At which biaxial strain in the (001) plane does the volume per atom of Ni3Ru5 (Pmm2) come to 12.05 Å³, give or take 0.02 Å³? We answer this with PBEsol runs in VASP. The available settings are limited to -3.6, -2.4, -1.2 and 0 %, and the answer must be sought among these.

First run at 0 %: 12.37 Å³. The value so far is too high. Since stretching a crystal usually gives it more volume, the next run uses −1.2 %, which gives 12.21 Å³.

The linear estimate says about −2.4 %. We ran the nearest available setting, −2.4 %, and got 12.05 Å³. That matches 12.05 Å³ within the tolerance. Search finished.